**On the choice of number of layers that gives B4PN3 (R-3m) a desired band gap**

This section follows a search for the number of layers that gives B4PN3 (R-3m) a band gap of 3.02 eV, within 0.03 eV, the band gap being calculated with r2SCAN in GPAW 26.7.0. It should be said that the structures were not relaxed in these calculations but had been relaxed beforehand with r2SCAN+D3(BJ). Runs are possible at no settings other than 1, 2, 3 and 5 layers, so the question can be answered only to within the spacing of this set.

A first calculation at 2 layers yields 3.30 eV.
The value so far lies above the target, but one run alone does not reveal the direction in which to move, so a second is made at 5 layers, giving 3.02 eV.
This meets the target 3.02 eV within the tolerance, which concludes the search after two runs.